The aim is to find the biaxial strain in the (001) plane at which GaAlN2 (P-4m2) has a density of 4.798 g/cm³ (within 0.004 g/cm³), using r2SCAN+rVV10 calculations carried out with VASP. At -1, -0.5, 0, +0.5 and +1 %, and at no other setting, runs could be performed.

The search begins at 0 %, where the result is 4.768 g/cm³.

So far the result is too low, and stretching a crystal usually lowers its density. The search therefore moves to −0.5 %, where the value is 4.789 g/cm³.

Moving in the same direction but further, to −1 %, yields 4.811 g/cm³.

The settings −1 % and −0.5 % are neighbours among those available, and the target of 4.798 g/cm³ lies between their results. Neither result is within the tolerance, however. The closer of the two is −0.5 %, with 4.789 g/cm³, and a straight line between the two results reaches 4.798 g/cm³ at about −0.70 %.